The target is an ionisation energy of 3.500 eV, with a tolerance of 0.200 eV, and the candidates are 14 films that contain rubidium. Their ionisation energy is calculated one by one with r2SCAN in the unnamed plane-wave code. Earlier calculations give the mean nearest-neighbour distance for each candidate, as shown in the following table.

```
candidate          crystal structure                     film  mean nearest-neighbour distance (Å)
Rb2Se(110)              antifluorite                   23.0 Å                                3.447
RbCl(001)                  rock salt                   16.7 Å                                3.286
Rb2SiI5Br(100)                  I4mm                    7.9 Å                                2.845
CsRb4Ca2As3(100)              I4/mmm                   10.9 Å                                3.293
Rb2K3Cl5(110)                      –  11 Å, Rb at the surface                                3.142
RbSbF6(11-20)                    R-3                   11.6 Å                                2.023
RbFeCl3(10-10)              P6_3/mmc                   12.2 Å                                2.644
CsRbO2(100)                     Imm2                   10.5 Å                                2.163
RbPb2AsBr2(11-20)              P-6m2                    4.3 Å                                2.964
RbBrO3(11-20)                    R3m                    9.2 Å                                1.923
Rb3As(0001)                 P6_3/mmc                    5.4 Å                                3.624
RbKY2F8(11-20)                     –   8 Å, Rb at the surface                                2.263
RbSrCO3F(11-20)                P-6m2                   13.2 Å                                1.842
RbF(001)                   rock salt                   11.5 Å                                2.775
```

Earlier results for films that contain rubidium indicate that a larger mean nearest-neighbour distance mostly goes together with a lower ionisation energy. The choice of candidates was based on this.

1. The first candidate is RbSbF6(11-20), and its ionisation energy comes out as 10.160 eV.
2. As this is above the target, the next candidate is Rb2Se(110), whose mean nearest-neighbour distance of 3.447 Å is larger. Its calculation yields 3.485 eV.

This value meets the target within the tolerance, so this crystal is the one being looked for.